## Matching a required maximum zone-centre phonon frequency without LO shift within a set of crystals of space group P-62m

Among 9 crystals of space group P-62m, a crystal with a maximum zone-centre phonon frequency without LO shift of 508 cm⁻¹, within 10 cm⁻¹, was sought. Candidates were calculated one after another using MACE-MPA-0 in MACE 0.3.16. Values of volume per atom for each candidate, taken from earlier calculations, were as follows.

| candidate | volume per atom (Å³) |
|---|---|
| Ni6SiGe2 | 11.6 |
| Pd6SiGe2 | 15.1 |
| NbPdSi | 15.0 |
| Ni6BAs2 | 11.1 |
| TaNb5N6 | 10.9 |
| ThCdIr | 22.6 |
| Ta5NbN6 | 11.2 |
| InPd5 | 16.2 |
| Pt6SiGe2 | 15.4 |

The choice was guided by earlier results for crystals of space group P-62m: in most of them, a larger volume per atom came with a lower maximum zone-centre phonon frequency without LO shift.

For the first candidate, Ni6SiGe2, the calculated maximum zone-centre phonon frequency without LO shift was 366 cm⁻¹. Being too low, the value called for a crystal with a smaller volume per atom. TaNb5N6, at 10.9 Å³, was chosen and gave 597 cm⁻¹. Being too high, the value called for a crystal with a larger volume per atom. Ta5NbN6, at 11.2 Å³, was chosen and gave 502 cm⁻¹. This crystal was accepted as the one sought, which ended the search.